This search asks which of 8 crystals of space group P4/nmm reaches a product of resistivity and mean free path of 11.013 ×10⁻¹⁶ Ω m², with a tolerance of 0.300 ×10⁻¹⁶ Ω m². The calculations use r2SCAN in the unnamed plane-wave code and treat the candidates one by one.

For each candidate we also know the volume per atom from previous calculations. These values are collected in the following table.

| candidate | volume per atom (Å³) |
|---|---|
| ZrAu | 19.921 |
| TiVSi | 14.255 |
| LaRuC | 19.712 |
| GaAu | 17.567 |
| ScTiSi | 18.124 |
| ScHfSn | 23.331 |
| TaWGe | 16.358 |
| HfTiSi | 17.104 |

Earlier results for crystals of space group P4/nmm show that those with a larger volume per atom mostly have a larger product of resistivity and mean free path as well, and we can use this to guide our choice.

For TaWGe, the first candidate, the result is 12.074 ×10⁻¹⁶ Ω m². To bring the value down toward the target, we pick a crystal with a smaller volume per atom, namely TiVSi with 14.255 Å³. It yields 11.144 ×10⁻¹⁶ Ω m². So this is the crystal we were looking for, with a result close enough to 11.013 ×10⁻¹⁶ Ω m². The search took two runs.